# Choice of the pressure for a given mean nearest-neighbour distance of V2O3 (R-3m)

Calculations with PET-OMAD-S in UPET are used to find at which pressure the mean nearest-neighbour distance of V2O3 (R-3m) comes to 1.7474 Å, within 0.0008 Å. Runs are possible only at 0, 2, 4 and 8 GPa.

At 2 GPa, the first run gives 1.7521 Å.

The value so far is too high. Since pressure usually brings the atoms closer together, the next setting is 4 GPa. It gives 1.7474 Å. The target is met within the tolerance, and the search is complete.